Calculations with r2SCAN in the unnamed plane-wave code are used to find the pressure at which the lattice parameter a of In3Te2S (I4/mmm) equals 4.2699 Å to within 0.0070 Å. The search is confined to 0, 1.5, 3 and 6 GPa, since runs are possible at these settings only.

The first run, at 0 GPa, gives 4.3151 Å. The result so far is too high, and pressure usually shortens the lattice parameters. On that basis the search continues with 3 GPa, which returns 4.2350 Å. A straight line through the last two runs reaches the target at about 1.7 GPa. The nearest available setting, 1.5 GPa, gives 4.2733 Å. This is within tolerance of the target, and the search ends.